**Searching crystals of three elements for a wanted volume per atom**

We search 14 crystals of three elements for a volume per atom of 17.9 Å³, within 0.5 Å³. Each candidate needs its own calculation. These use PET-OMat-S in UPET 0.3.1.

The following table gives the known mean atomic mass of every candidate.

| candidate | structure | mean atomic mass (u) |
|---|---|---|
| Fe2Ni2Pt | I4mm | 84.8 |
| SiSnC2 | P6_3mc | 42.7 |
| In3Cu4Sn | Pmm2 | 89.7 |
| Cd5PbS6 | C2/m | 80.1 |
| MnAl2Fe | P4/mmm | 41.2 |
| NiPtSi2 | Pmn2_1 | 77.5 |
| Al3InPd2 | Fmm2 | 68.1 |
| Zr7HfN8 | C2/m | 58.1 |
| HfTi3N4 | Cmmm | 47.3 |
| RbMo2O6 | Fd-3m | 41.5 |
| CuAgCl2 | P4/mmm | 60.6 |
| MgHg3Te4 | P-43m | 142.1 |
| TiMoN2 | P312 | 43.0 |
| CoNiCu | P3m1 | 60.4 |

We know something about crystals of three elements from earlier results. Their mean atomic mass and volume per atom mostly rise together. So a candidate with a higher mean atomic mass likely has a larger volume per atom. The first candidate is NiPtSi2. Its volume per atom comes out as 13.8 Å³. We are below the target. Next is In3Cu4Sn, with a higher mean atomic mass of 89.7 u. Its result is 18.3 Å³. This crystal meets the tolerance. The search ends after two runs.